The aim here is to find the biaxial strain in its plane at which NbS2 (single layer) has a minimum optical phonon frequency of 208.8 cm⁻¹ to within 2.0 cm⁻¹. We address this with PBEsol in GPAW. Runs are available at 0, +1.5, +3 and +6 % and at no other settings.

Beginning at 0 %, we find 215.6 cm⁻¹. Because the first run was already at a limit of the range and came out too high, the remaining choices all fall on one side. +1.5 % was next in line and produced 207.7 cm⁻¹. This meets the target of 208.8 cm⁻¹ within the tolerance, which concludes the search. For exactly 208.8 cm⁻¹, interpolating between the runs gives a setting of about +1.29 %.